Among 12 crystals that contain zirconium I want to find one with a formation energy of -0.913 eV/atom, within 0.100 eV/atom. The formation energy is computed with PBE in VASP 6.6.1 for one candidate after another. For each candidate the mean nearest-neighbour distance is already available from earlier calculations. I list them here.

\begin{tabular}{lr}
\hline
candidate & mean nearest-neighbour distance (Å) \\
\hline
ZrSiSn2O6 (Amm2) & 1.8862 \\
ZrHfN2 (P-3m1) & 2.2776 \\
ZrNiPtSi2 (I-4m2) & 2.4588 \\
ZrTiGe2O6 (P4mm) & 1.9615 \\
Zr3Hf2NbC3N3 (P31m) & 2.2627 \\
ZrSiO4 (P2) & 1.7232 \\
ZrNbCN (P4mm) & 2.2481 \\
ZrTiO4 (P2/c) & 1.9641 \\
BaSc2ZrO6 (R32) & 2.0751 \\
ZrO2 (P4\_2/mnm) & 2.1167 \\
ZrHfNbN3 (P-3m1) & 2.2422 \\
ZrWC2 (Pmm2) & 2.2274 \\
\hline
\end{tabular}

Among crystals that contain zirconium, a larger mean nearest-neighbour distance has mostly gone with a higher formation energy in earlier results, so I let that steer the search.

1. For ZrNbCN, the first candidate, I find -1.081 eV/atom.
2. The result is too low. The next candidate should have a larger mean nearest-neighbour distance, so I take ZrHfN2, with 2.2776 Å, and obtain -1.722 eV/atom.
3. With ZrHfN2 the value went the wrong way, contrary to the rule of thumb. Clearly the mean nearest-neighbour distance does not decide everything, and the search continues. Since the value lies below the target, I choose a crystal with a larger mean nearest-neighbour distance. This is ZrNiPtSi2 (2.4588 Å), which gives -0.848 eV/atom.

The result lies within the tolerance of the target, which makes this the crystal I wanted.